Which of the films that contain tin has the wanted surface energy

Which of 15 films that contain tin has a surface energy of 0.610 J/m², within 0.040 J/m²? To find out, I calculated the surface energy for one candidate at a time. I used CHGNet 0.3.0 in the chgnet package.

Earlier calculations provide the mean nearest-neighbour distance of all candidates. These values are listed below.

| candidate | crystal structure | film | mean nearest-neighbour distance (Å) |
|---|---|---|---|
| Fe3Sn(110) | Fm-3m | 6.3 Å | 2.558 |
| Sr2TiSnO6(100) | I4/m | 8.5 Å | 2.056 |
| MgSnO3(11-20) | R-3 | 10.7 Å | 2.035 |
| SnPbTeSe(11-20) | R3m | 8.8 Å | 2.848 |
| SnSiO4(010) | Cmmm | 12.7 Å | 1.852 |
| Na2CoSnO4(010) | C2/m | 4.7 Å | 2.063 |
| HfSnO4(100) | Cmmm | 10.2 Å | 2.037 |
| CaMnSn(100) | P4/nmm | 11.1 Å | 2.885 |
| Ni3Sn(111) | Cu3Au type | 4.2 Å | 2.473 |
| PtSi2SnC2(010) | Imm2 | 6.5 Å | 1.983 |
| Ti2SnC(11-20) | P6_3/mmc | 7.9 Å | 2.283 |
| SnPbTe2(11-20) | R-3m | 4.5 Å | 2.969 |
| NaSn2As2(11-20) | R-3m | 6.1 Å | 2.725 |
| SnPb4Te4Se(100) | Imm2 | 4.6 Å | 2.963 |
| Pd3Sn(111) | Cu3Au type | 13.8 Å | 2.806 |

We use a trend to guide the search. For films that contain tin, earlier results link a larger mean nearest-neighbour distance to a lower surface energy in most cases. The first crystal to be calculated is Fe3Sn(110). It gives 0.836 J/m². This is too high. The next choice is Pd3Sn(111), which has a larger mean nearest-neighbour distance of 2.806 Å. Its result is 0.635 J/m². The result lies within the tolerance. This crystal is the answer, found after two runs.